A target maximum atomic spin moment among crystals that contain tin

The task is to find which of 8 crystals that contain tin has a maximum atomic spin moment of 1.79 μB, within 0.20 μB. The maximum atomic spin moment is calculated with PBE+U in VASP 6.6.1, one candidate at a time.

We begin from the volume per atom of the candidates, available from earlier calculations and listed below.

```
candidate   structure  volume per atom (Å³)
SrCo2Sn2O8         P1                  17.2
NaVSnO4        Pmc2_1                  12.2
CsCoSn3O8          Cm                  14.1
Mn3NiSn2O8       Imma                  12.7
Gd5Ge2Sn2        Cmce                  27.5
Co3Sn2O8       P2_1/c                  12.5
LiV2SnF9         C2/c                  14.0
EuCo3Sn2       P6/mmm                  18.2
```

Among crystals that contain tin, a larger volume per atom has mostly gone together with a larger maximum atomic spin moment in earlier results, and the search makes use of this.

1. The search starts with CsCoSn3O8. Its maximum atomic spin moment is 3.10 μB.
2. The result lies above the target. We therefore turn to a crystal with a smaller volume per atom, namely NaVSnO4 (12.2 Å³), and obtain 1.88 μB.

Its result lies within the tolerance of the target, so this is the crystal sought, found after two runs.